Which of 12 crystals that contain zirconium has a formation energy of -1.41 eV/atom, within 0.10 eV/atom? This was determined by calculating the formation energy of one candidate at a time in MACE 0.3.16 with MACE-MPA-0.

For each candidate, mean nearest-neighbour distance is already known from earlier calculations and is listed here:

```
candidate,structure,mean nearest-neighbour distance (Å)
Mg2ZrGeO6,R3,1.98
SrZrAl2O6,R32,1.98
ZrSi2GeO8,I-4m2,1.71
ZrRuSi,half-Heusler,2.62
ZrSi2GeSn2N8,Pm,1.86
ZrCrAgS4,Imma,2.47
Zr2TiS6,P-3m1,2.55
Ca2ZrTiO6,Pmm2,2.01
Zr2TiWSi4,Pm,2.52
Ba2ZrHfN4,P4mm,2.27
Zr5TiN6,C2/m,2.25
ZrNbSi,P3m1,2.57
```

The choice was guided by a trend seen in earlier results for crystals that contain zirconium: a larger mean nearest-neighbour distance mostly comes with a higher formation energy. The first candidate is SrZrAl2O6, for which a formation energy of -3.13 eV/atom is obtained. Too low a value is obtained, so the search moves to a larger mean nearest-neighbour distance. ZrCrAgS4, at 2.47 Å, gives -0.92 eV/atom. A straight line through the last two results puts the target at a mean nearest-neighbour distance of about 2.36 Å. Of the remaining candidates, Ba2ZrHfN4 comes nearest (2.27 Å), and it gives -1.36 eV/atom. This is therefore the crystal that was being looked for, with the target of -1.41 eV/atom met within tolerance.